Crystals that contain platinum screened for a target density

Which of 14 crystals that contain platinum has a density of 8.320 g/cm³, within 0.300 g/cm³? To answer this, the density is calculated with optB86b-vdW in VASP 6.6.1 for one candidate after another. For each candidate, the mean atomic mass is already known and is given in the following table.

```
candidate,mean atomic mass (u)
TaAg2Pt2 (Cm),157
AgPt (P4/mmm),151
Mn3Pt (Cu3Au type),90
PdPtSiGe (Pmn2_1),101
AuPtSn2 (P-3m1),157
AgPt3 (I4/mmm),173
MnNiPdPt (Pmmm),104
FeNiPt (P3m1),103
MnPtSb (half-Heusler),124
NiPtSn2 (P-3m1),123
FeNiPdPt (Pmmm),104
Al2CuPt3 (P4/mmm),117
Al2Pt (I4/mcm),83
TiPtSiGe (Pmn2_1),86
```

For crystals that contain platinum, earlier results indicate that the density is mostly higher where the mean atomic mass is higher. The choice of candidates follows this trend. The first candidate is PdPtSiGe, and its density comes out at 10.540 g/cm³. Since the value is too high, the next choice is Al2Pt, with a lower mean atomic mass of 83 u. The result is 8.477 g/cm³. This is the crystal the search was looking for.